Finding the share of Ag replaced by Li that gives MgAg2C2O6 (R-3) a chosen band gap

This section finds the share of Ag replaced by Li at which MgAg2C2O6 (R-3) has a band gap of 4.58 eV, within 0.20 eV. The runs use PBEsol in Quantum ESPRESSO 7.5. Runs are available only at 0, 25, 50, 75 and 100 %.

The first setting is 50 %. It gives 2.38 eV. This lies below the target. To find the direction, a second run is made at 75 %. The result is 2.98 eV. The last step went the right way, but not far enough. The next run is at 100 %, further on. It gives 4.48 eV. This meets the target of 4.58 eV within the tolerance. The search is complete.